The question is which of 9 crystals of space group P-4m2 has an estimated Vickers hardness of 6 GPa, within 1 GPa. I calculate the estimated Vickers hardness for one candidate at a time with MACE-MPA-0 in MACE.

Known values of the bulk modulus, from earlier calculations, for each candidate:

| candidate | bulk modulus (GPa) |
|---|---|
| Al2SbP | 72.02 |
| Al2Ga2Sb3P | 58.18 |
| B2AsP | 165.86 |
| AlInAs2 | 63.91 |
| InBP2 | 80.31 |
| Al3BP2N2 | 125.59 |
| In4SbAsP2 | 54.56 |
| In2PN | 76.93 |
| AlBP2 | 79.95 |

Among crystals of space group P-4m2, a higher bulk modulus has mostly gone with a higher estimated Vickers hardness in earlier results. I let this guide my choice.

Run 1: Al3BP2N2, with an estimated Vickers hardness of 11 GPa. Too high. The next candidate has a lower bulk modulus: AlBP2 (79.95 GPa). The result is 6 GPa. That matches the target of 6 GPa within the tolerance, and I stop after two runs.